## Search among films with (001) faces for a target ionisation energy

Which of 9 films with (001) faces has an ionisation energy of 5.428 eV, within 0.070 eV? The ionisation energy is calculated with LDA in SIESTA 5.4.2, one candidate at a time.

The table lists the band gap of every candidate, taken from earlier calculations.

```
candidate,crystal structure,film,band gap (eV)
Na2AgCl3(001),–,"8 Å, Na at the surface",2.2
Sc2AlN3(001),Cmcm,4.3 Å,0.9
Si(001),diamond,"10.9 Å, H-capped",1.1
Mg2ZnCdO4(001),–,"12 Å, Cd at the surface",0.6
TiO2(001),C2/m,6.3 Å,2.5
Ba2Ca3Cl10(001),–,"10 Å, Ba at the surface",4.6
Li3Ag2F5(001),–,"10 Å, Ag at the surface",0.2
Hf3Ta2O10(001),–,"8 Å, Ta at the surface",0.3
MgO(001),rock salt,6.3 Å,3.9
```

The choice of the next candidate follows a trend from earlier results for films with (001) faces: where the band gap is larger, the ionisation energy is mostly higher as well.

1. First, Na2AgCl3(001) is calculated. Result: 4.513 eV.
2. Since the value is below the target, the search moves to a larger band gap. MgO(001), at 3.9 eV, yields 5.394 eV.

The search ends with this crystal.